This report covers a search among 8 films with (110) faces for an electron affinity of 4.496 eV within 0.070 eV. Each candidate is calculated separately with PBE+D3(BJ) in GPAW. Structures used here come from an earlier relaxation with LDA. Starting point: band gap per candidate, from earlier calculations.

| candidate | crystal structure | film | band gap (eV) |
|---|---|---|---|
| MgO(110) | – | 8 Å, Mg at the surface | 2.8 |
| ZnSnP2(110) | I-42d | 7.9 Å | 0.7 |
| SiO2(110) | C222_1 | 12.9 Å | 2.3 |
| Si2N2O(110) | Cmc2_1 | 14.0 Å | 3.8 |
| BeSe(110) | zinc blende | 3.6 Å | 4.9 |
| SiS2(110) | I-42d | 5.7 Å | 2.1 |
| GaSb(110) | zinc blende | 12.8 Å | 0.5 |
| Mg3Cd2O5(110) | – | 8 Å, Cd at the surface | 0.9 |

Among films with (110) faces, a larger band gap has mostly gone with a smaller electron affinity in earlier results, and the search uses this to choose the next candidate. The search begins with Mg3Cd2O5(110), for which the result is 4.336 eV. Since the result is below target, ZnSnP2(110) is chosen for its smaller band gap of 0.7 eV. It gives 4.465 eV. This crystal meets the target, and no further candidates need to be checked.